The question is at which share of Mg replaced by Cd the volume per atom of MgZnO2 (P3m1) reaches 13.899 Å³, within 0.100 Å³. I answered it with PBEsol calculations in VASP. Runs are limited to 0, 33.3, 66.7 and 100 %, and no other settings are available.

At 0 %, the first calculation comes out at 11.856 Å³. That first value was too low, and because it came from the setting at the edge of the range, there's just one direction left to try. 66.7 % came next and gave 13.195 Å³. That moved the right way but not far enough, so the next run is further on, at 100 %. It gives 13.939 Å³. This one is inside the tolerance, which ends the search. Between the calculated settings, interpolation puts exactly 13.899 Å³ at around 98.2 %.